Tuning the minimum direct gap of Cd4Te3Se (R3m) by pressure

At which pressure does Cd4Te3Se (R3m) reach a minimum direct gap of 1.08 eV, within 0.01 eV? We answer this with LAK calculations in VASP. Before these calculations, the crystal structures were relaxed with PBE. Only the settings 0, 2, 4 and 6 GPa are available for runs.

Starting at 0 GPa, the calculation yields 0.90 eV. Since the opening run used a limiting setting and its value was too low, only one side is left to try. Running 2 GPa next gives 1.00 eV. Linearly, the last two runs point to about 3.6 GPa. Running at 4 GPa, the nearest available, yields 1.07 eV. With 1.07 eV at 4 GPa, the target of 1.08 eV is met after three runs.

For reference, all runs appear in the following table in order of execution.

| pressure (GPa) | minimum direct gap (eV) |
|---|---|
| 0 | 0.90 |
| 2 | 1.00 |
| 4 | 1.07 |